To find the thickness of a film with (10-10) faces that brings the electron affinity of LiIO3 (P6_3) to 2.82 eV (tolerance 0.06 eV), we ran a series of PBEsol calculations in VASP 6.6.1. Only the settings 4.7, 9.4, 14 and 18.7 Å are accessible in the present set of runs.

At 18.7 Å, the initial calculation yields 3.18 eV. 14 Å was tried next, because the first run, made at the end of the range of settings, gave a value that was too high and left candidates on one side only. It gave 3.08 eV.

The last step went in the right direction but not far enough, so we continued to 9.4 Å, which gives 2.82 eV. This lies within the tolerance, and the search for 2.82 eV ended after three runs.